We require the pressure that brings the volume per atom of BaO (rock salt) to 16.43 Å³ (tolerance 0.20 Å³). Runs were made with the unnamed code at the PBEsol level. For this study, calculations are possible at -2, -1, 0, 0.9, 2.1, 4.5, 9, 15, 22.5 and 30 GPa and at no other setting.

At 0 GPa the result is 20.68 Å³. The result stands too high, and pressure lowers the volume per atom. On that basis 0.9 GPa is chosen next and gives 20.45 Å³. A straight line through the last two runs suggests 16.63 GPa. The nearest setting that can be used is 15 GPa, giving 17.98 Å³. A straight line through the last two runs reaches the target at about 23.85 GPa. The nearest available setting is 22.5 GPa, which gives 17.14 Å³. The last two runs, joined by a straight line, point to about 28.84 GPa. The run at 30 GPa, the nearest available, gives 16.46 Å³. This meets the target of 16.43 Å³ within tolerance. The search is complete after five runs.

The runs described above are listed below in the order in which they were carried out.

```
pressure (GPa)  volume per atom (Å³)
0                              20.68
0.9                            20.45
15                             17.98
22.5                           17.14
30                             16.46
```